This search looks for the biaxial strain in the (100) plane that brings the mean nearest-neighbour distance of ZnCu2GeSe4 (I-42m) to 2.4130 Å (tolerance 0.0010 Å). Calculations use r2SCAN in GPAW. The available settings are limited to -1, 0, +1 and +2 %, and the answer must be sought among these.

Starting point +2 %, result 2.4233 Å. With the value too high and knowing that stretching a crystal usually moves its atoms apart, we step over to 0 %. That run gives 2.4089 Å. The linear estimate says about +0.6 %. We ran the nearest available setting, +1 %, and got 2.4160 Å. Neither 0 % nor +1 % gets within the tolerance of the target, although 2.4130 Å lies between their results and the two settings are neighbours. The nearer one is +1 %, with 2.4160 Å. A straight line through both results crosses 2.4130 Å at about +0.6 %.